Here's the question. At what biaxial strain in the (0001) plane does the volume per atom of Cd5SeS4 (R3m) reach 25.606 Å³, within 0.040 Å³? We answer it with Stillinger-Weber calculations in LAMMPS. We can't pick any setting we like. We can run at -1, -0.5, 0, +0.5 and +1 %, and only there.

Let's begin at 0 %. We get 25.389 Å³.

Our value is too low. Because stretching a crystal usually gives it more volume, the next step is +0.5 %. It gives 25.581 Å³. Close enough to 25.606 Å³. We can stop.